# Bi6Te5Se (P3m1): lattice parameter a against share of Bi replaced by Sb

The task is to determine the share of Bi replaced by Sb that brings the lattice parameter a of Bi6Te5Se (P3m1) to 4.3668 Å, allowing a deviation of 0.0070 Å. Each run is a PBE+D3(BJ) calculation in Quantum ESPRESSO 7.5. Consider only 0, 16.7, 66.7, 83.3 and 100 %, since runs at any other setting are not possible here.

The first run, at 100 %, gives 4.2617 Å.

The first value is too low, and it was obtained at an end of the range. Only one direction is left. Setting 66.7 % gives 4.3061 Å.

A linear estimate based on the last two runs gives about 21 %. At 16.7 %, the nearest available setting, the result is 4.3693 Å.

Result: 16.7 %, with 4.3693 Å, which is within tolerance of the target 4.3668 Å.